**Finding the pressure that gives SiGeO4 (Cmmm) a chosen change in volume per atom**

The target is a change in volume per atom of −2.190 % for SiGeO4 (Cmmm), with a tolerance of 0.100 %. Runs with rigid-ion Morse in LAMMPS 22 Jul 2025 are made at different values of the pressure until it is met. Calculations are available only at 2, 4, 6 and 8 GPa.

The initial run is made at 8 GPa and gives −2.536 %.

The opening run, at an outermost setting, returned a value below the target. All remaining candidates lie on one side of it. The search continues with 4 GPa, which gives −1.317 %.

Fitting a straight line through the last two runs suggests about 6.9 GPa. At 6 GPa, the nearest available setting, the value is −1.938 %.

Between 6 GPa and 8 GPa there is no further setting to try. The target of −2.190 % lies between their results, yet both miss the tolerance. The nearer result, −1.938 %, belongs to 6 GPa. A linear estimate puts the crossing at about 6.8 GPa.